We wish to determine the pressure for which NbW (CsCl type) has a density of 14.037 g/cm³, allowing a tolerance of 0.040 g/cm³. Each trial is a calculation with PBE, carried out in GPAW. Runs may be carried out at 0, 4, 8 and 16 GPa, and at no other settings.

We begin at 0 GPa, which yields 13.575 g/cm³.

As the value found so far is too low and pressure raises the density, the search continues with 8 GPa. The result at this setting is 14.020 g/cm³. This value is close enough to 14.037 g/cm³, and the search is complete after two runs.